Calculations with PET-OMat-S in UPET 0.3.1 are used to establish the biaxial strain in the (0001) plane that gives GaInSb2 (R3m) a density of 5.45 g/cm³, to within 0.01 g/cm³. Calculations are available only at the settings -2.25, -1.5, -0.75 and 0 %.

The first run, at 0 %, gives 5.33 g/cm³.

The current value being too low, the next setting is taken on the side indicated by the fact that stretching a crystal usually lowers its density. At -1.5 %, 5.45 g/cm³ is found. Accordingly, -1.5 % is the setting sought, with a value of 5.45 g/cm³.